Search among 11 crystals that contain tungsten for a density of states at the Fermi level of 0.32 states/eV per atom, tolerance 0.02 states/eV per atom. Method: PBE in SIESTA 5.4.2, one candidate per run. From earlier calculations, the mean nearest-neighbour distance of every candidate is known. It is listed below.

| candidate | mean nearest-neighbour distance (Å) |
|---|---|
| TiW (Cmmm) | 2.75 |
| NbW (Cmmm) | 2.80 |
| TaAlW (P-6m2) | 2.70 |
| TaWSi2Ge2 (Cm) | 2.67 |
| HfWO4 (Cmmm) | 2.04 |
| TiWO4 (Cmmm) | 1.99 |
| NbAlW (P-6m2) | 2.70 |
| WO2 (P4_2/mnm) | 1.98 |
| TiAlW (P-6m2) | 2.64 |
| WSnS5 (I4mm) | 2.34 |
| TaW (Cmmm) | 2.80 |

Guide for the choice: among crystals that contain tungsten, a larger mean nearest-neighbour distance has mostly come with a higher density of states at the Fermi level in earlier results.

First candidate: HfWO4. Its density of states at the Fermi level is 0.83 states/eV per atom. Too high. Next is a crystal with a smaller mean nearest-neighbour distance: WO2, at 1.98 Å. It gives 0.26 states/eV per atom. By a straight line through the last two results, the target lies near 1.99 Å in mean nearest-neighbour distance. TiWO4 is closest at 1.99 Å. It gives 0.62 states/eV per atom. Summary after three runs: the wanted crystal should have a mean nearest-neighbour distance from 1.98 Å to 1.99 Å. This estimate comes from the results and the search rule. No remaining candidate fits the interval. The best result was 0.26 states/eV per atom, for WO2.